Volume per atom of Al3GaB2As6 (Cm) as a function of biaxial strain in the (001) plane

The biaxial strain in the (001) plane at which Al3GaB2As6 (Cm) attains a volume per atom of 19.83 Å³, within 0.02 Å³, is sought through calculations with PET-OMat-S in UPET 0.3.1. Values exist only at -1.5, -1, -0.5 and 0 %, with no intermediate settings.

Run one, at -1.5 %, gives 19.68 Å³.

The value so far is too low. Since stretching a crystal usually gives it more volume, the next run uses -1 %, which gives 19.82 Å³. The result matches the target of 19.83 Å³ within the tolerance, so the search ends after two runs.